Calculations with PBE in the unnamed plane-wave code are used to find the share of S replaced by Se that brings the formation energy of CdHg5S6 (Pm) to -0.2463 eV/atom within 0.0030 eV/atom. Calculations are available only at the following settings: 0, 16.7, 50, 83.3 and 100 %.

The starting point is 50 %. The result there is -0.2532 eV/atom. This is below the target. As a single run does not show in which direction to move, a second run is made at 83.3 %. It gives -0.2722 eV/atom.

The last step went in the wrong direction, so the next run is made at 0 %, on the other side. It gives -0.2354 eV/atom. Drawing a straight line through the two most recent results gives an estimate of about 25 %. At 16.7 %, the nearest setting available, the value is -0.2359 eV/atom. The target of -0.2463 eV/atom lies between the results for the neighbouring settings 16.7 % and 50 %, but neither result is within the tolerance. The closest is 50 %, with -0.2532 eV/atom. A straight line between the two results reaches the target at about 37 %.

All runs discussed in the preceding text are summarized in the table below, in order of execution.

```
share replaced (%),formation energy (eV/atom)
50,-0.2532
83.3,-0.2722
0,-0.2354
16.7,-0.2359
```